**The pressure at which Cu2O (Pn-3m) reaches the wanted lattice parameter a**

I looked for the pressure at which Cu2O (Pn-3m) has a lattice parameter a of 4.224 Å, within 0.003 Å. The runs used rigid-ion Morse in LAMMPS 22 Jul 2025. We can only run it at 0, 2, 4 and 6 GPa.

The starting point was 0 GPa, which gave 4.270 Å. The value so far is too high. We know that pressure usually shortens the lattice parameters. So I tried 2 GPa next. It gives 4.246 Å.

A straight line through the last two runs reaches the target at about 3.8 GPa. The nearest available setting is 4 GPa. It gave 4.225 Å. This lies within the tolerance of the target. The search took three runs.